At which biaxial strain in the (001) plane does the volume per atom of Fe7Co5Ni2 (P2/m) come to 11.369 Å³? The tolerance is 0.020 Å³. Runs are done with EAM in LAMMPS. The available settings are -1, 0, +1 and +2 %. No others can be run.

At 0 %, the first calculation gives 11.416 Å³. The value so far is too high. It is known that stretching a crystal usually gives it more volume. So the next setting is −1 %. It gives 11.341 Å³. −1 % and 0 % are adjacent settings. Their results bracket the target of 11.369 Å³. Neither lies within the tolerance. The nearer one is −1 %, giving 11.341 Å³. The target would be reached at about −0.6 % on a straight line between them.